The task is to find, among 9 films with (010) faces, a crystal with an ionisation energy of 8.24 eV, within 0.05 eV. We calculate the ionisation energy for one candidate after another, with PBE+D3(BJ) in CP2K 2026.2. The crystal structures used here had been relaxed beforehand with PBE.

The table below summarizes the band gap of each candidate, taken from earlier calculations.

| candidate | crystal structure | film | band gap (eV) |
|---|---|---|---|
| La4S5O(010) | Cm | 8.6 Å | 2.3 |
| Al3SbAsP(010) | Imm2 | 8.2 Å | 0.7 |
| Al2Ga2InAs5(010) | Cm | 6.2 Å | 0.4 |
| MgSiN2(010) | Pna2_1 | 13.0 Å | 3.0 |
| Ba3Zn2As4(010) | C2/m | 4.5 Å | 0.4 |
| CdHg4TeSe4(010) | Imm2 | 4.5 Å | 1.1 |
| Mg2ZnO3(010) | C2/m | 13.6 Å | 1.5 |
| Ga4InSb2As3(010) | Imm2 | 8.5 Å | 0.4 |
| SiO2(010) | Cc | 4.4 Å | 5.3 |

Among films with (010) faces, a larger band gap has mostly gone together with a higher ionisation energy in earlier results. This helps us decide which candidate to try next.

Our starting candidate is CdHg4TeSe4(010). Its ionisation energy turns out to be 5.31 eV. That lies below the target, so we look for a larger band gap. The choice is SiO2(010), whose band gap is 5.3 eV, and the result is 8.26 eV. Since this falls within the tolerance, this crystal is the answer, found after two runs.